We search 11 sheets that contain sulfur for one with an electron affinity of 3.56 eV within 0.07 eV, calculating electron affinity with r2SCAN in GPAW 26.7.0 for one candidate at a time. Crystal structures were relaxed beforehand with PBE+D3(BJ). Earlier calculations give the band gap of each candidate:

\begin{tabular}{lrr}
\hline
candidate & form & band gap (eV) \\
\hline
MoS2 & single layer & 1.88 \\
NbS2Cl2 & 2 layers & 1.74 \\
WTeS & 2 layers & 0.55 \\
HfS2 & 4 layers & 1.39 \\
As2S3 & 2 layers & 2.22 \\
Ga2SeS & 2 layers & 2.18 \\
SnS2 & 4 layers & 1.72 \\
HfTeS & parallel, S over a hollow & 0.22 \\
WS2 & 2 layers & 1.50 \\
Hf3Te2SeS3 & single layer & 0.39 \\
TiSnS4 & single layer & 0.30 \\
\hline
\end{tabular}

Earlier results for sheets that contain sulfur show that a larger band gap mostly accompanies a smaller electron affinity. This trend guides the choice of candidates.

The first calculation, for MoS2, yields 4.26 eV. The next candidate, As2S3, has a larger band gap of 2.22 eV, chosen because the last result was too high. Its result is 3.54 eV. The crystal therefore matches the target of 3.56 eV within tolerance, after two runs.